The task: find the pressure that gives Nb4MoN5 (R-3m) a lattice parameter a of 3.04 Å, within 0.01 Å. We use SevenNet-l3i5 in SevenNet 0.13.0. The available runs use 0, 5, 10 and 20 GPa, and nothing lies in between.

The search begins at 0 GPa, which gives 3.20 Å. At this point the value is too high. The next run uses 5 GPa, because pressure usually shortens the lattice parameters, and it gives 3.18 Å. The value moves toward the target without reaching it. A run further on, at 10 GPa, returns 3.16 Å. The direction is right, the step too small. At 20 GPa, further along, we obtain 3.04 Å. This meets the target of 3.04 Å within the tolerance, after four runs in total.